This entry seeks a crystal with a minimum direct gap of 1.1 eV, within 0.1 eV, among 11 crystals that contain selenium. Each candidate is calculated in turn with G0W0@PBE, using VASP. The crystal structures had previously been relaxed with PBEsol.

The mean atomic mass of each candidate is already known and is listed below.

| candidate | mean atomic mass (u) |
|---|---|
| Zn3CdSeS3 (R3m) | 60 |
| TaTl3Se4 (I-43m) | 139 |
| NaBiTeSe (P3m1) | 110 |
| Mg3Se2S (P3m1) | 44 |
| SiSe2 (I-42d) | 62 |
| Y2SeO2 (I4/mmm) | 58 |
| LiBiTeSe (Pmn2_1) | 106 |
| LaCuSeO (P4/nmm) | 74 |
| Cd2TeSe (R3m) | 108 |
| CaSeO4 (I4_1/a) | 31 |
| MgSe (wurtzite) | 52 |

For crystals that contain selenium, earlier calculations indicate that the minimum direct gap is mostly smaller where the mean atomic mass is higher. The selection of candidates follows this trend. The search begins with SiSe2, which gives 3.3 eV. With the result above the target, NaBiTeSe follows, having a mean atomic mass of 110 u, which is higher. Its result is 1.2 eV. The result falls within the tolerance of the target, so this is the crystal being sought.